Find the pressure for which the band gap of HfTiS4 (P-4m2) equals 0.16 eV, within 0.01 eV. The calculations use PBE and run in CP2K. The runs can be done at 0, 4, 8, 12 and 16 GPa. No other settings are possible.

We start at 12 GPa. The result is 0.22 eV. Too high. With one point we cannot tell which way to move. So we try 4 GPa. The result is 0.26 eV. We moved away from the target. We turn around and try 16 GPa. The result is 0.17 eV. This value is close enough to the target of 0.16 eV. The search stops here.